# Tuning the minimum direct gap of ZrHfSi2Ge4O16 (C2/m) by biaxial strain in the (001) plane

The question is at which biaxial strain in the (001) plane the minimum direct gap of ZrHfSi2Ge4O16 (C2/m) comes to 3.83 eV to within 0.01 eV. It is answered by calculations with HSE06@PBE in GPAW. The crystal structures had been relaxed beforehand with PBEsol. Calculations can be carried out at the following settings only: -2.25, -1.5, -0.75 and 0 %.

Starting at 0 %, the calculation yields 3.68 eV. Since the result at the extreme setting was already too low, the search continues on the one remaining side with -0.75 %, which gives 3.72 eV. The last two runs, joined by a straight line, place the target at about -2.81 %. At -2.25 %, the nearest setting available, the result is 3.83 eV. The result agrees with the target of 3.83 eV to within the tolerance, so the search is complete after three runs.